Here the goal is a shear modulus of 168.3 GPa for BP (wurtzite), to within 0.8 GPa, by adjusting the pressure. I did the calculations with PBEsol in VASP 6.6.1. I can only run the calculations at 0, 4, 8 and 16 GPa, so the answer has to come from one of those settings.

At 0 GPa the first calculation gives 164.1 GPa. A run at one limit of the range gave a value that is too low. The search can only move inward from there. Next comes 8 GPa, with a result of 173.1 GPa.

A linear estimate from the last two runs gives roughly 3.7 GPa, so the next run was at 4 GPa, the closest I can do, with 168.8 GPa. That falls inside the tolerance, and the search took three runs in total.